# Screening crystals that contain aluminium for a chosen minimum direct gap

Our task is to find, among 8 crystals that contain aluminium, a crystal whose minimum direct gap equals 5.23 eV within 0.10 eV. Calculations with PBE in VASP are carried out for one candidate at a time. Earlier calculations provide the volume per atom for every candidate. These values are collected below.

\begin{tabular}{lr}
\hline
candidate & volume per atom (Å³) \\
\hline
LiAlAs2O7 (C2) & 11.264 \\
Al2AsP (P2\_1/m) & 22.888 \\
AlGa5As2P4 (P3m1) & 22.087 \\
Al8AsP7 (R3m) & 21.176 \\
AlGaInAs3 (Imm2) & 25.508 \\
Al3Ga2Sb5 (R3m) & 30.159 \\
AlAgO2 (P6\_3/mmc) & 11.371 \\
LuYAl2O6 (R3) & 10.377 \\
\hline
\end{tabular}

Among crystals that contain aluminium, a larger volume per atom has mostly gone together with a smaller minimum direct gap in earlier results. We use this tendency to choose among the candidates.

For LiAlAs2O7, the first candidate, the minimum direct gap is found to be 3.12 eV. As the result is too low, we proceed to LuYAl2O6, whose volume per atom of 10.377 Å³ is smaller. The calculation gives 5.27 eV. This crystal is therefore the one sought, and the search ends here.